In this example, runs with EAM in LAMMPS 22 Jul 2025 are made at different settings of biaxial strain in the (100) plane until the mean nearest-neighbour distance of TiTa (P4/nmm) lies within 0.0020 Å of 2.8339 Å. Only the settings -3, -1.5, 0, +1.5 and +3 % can be computed.

We begin at +3 %, which yields 2.8545 Å. The current value is too high, and stretching a crystal usually moves its atoms apart. Accordingly, +1.5 % is chosen next. It gives 2.8463 Å.

The direction was right, but the value is still short of the target. A run further along, at 0 %, gives 2.8384 Å. The last two results, joined by a straight line, meet the target at about -0.9 %. At -1.5 %, the available setting closest to this, the result is 2.8308 Å. The search ends without a match. Between the neighbouring settings -1.5 % and 0 % the result passes the target of 2.8339 Å, yet both results lie outside the tolerance. -1.5 % comes closest, at 2.8308 Å. Linear interpolation puts the target at about -0.9 %.